## Control of the lattice parameter c of SiSn (P-6m2) by the share of Sn replaced by Pb

The task is to find the share of Sn replaced by Pb at which SiSn (P-6m2) has a lattice parameter c of 6.980 Å, within 0.004 Å, using PET-MAD-S 1.6 in UPET. Calculations are available only at the following settings: 0, 5.56, 12.5 and 25 %.

At 12.5 %, the first run yields 7.015 Å. A second run is needed to find the direction, since the value is too high. At 25 % it gives 7.053 Å. The last two runs, joined by a straight line, meet the target at about 1.0 %. The run at 0 %, the nearest available, gives 6.981 Å. With this value inside the tolerance, the search is complete after three runs.

The runs described above are listed below in the order in which they were made.

```
share replaced (%)  c (Å)
12.5                7.015
25                  7.053
0                   6.981
```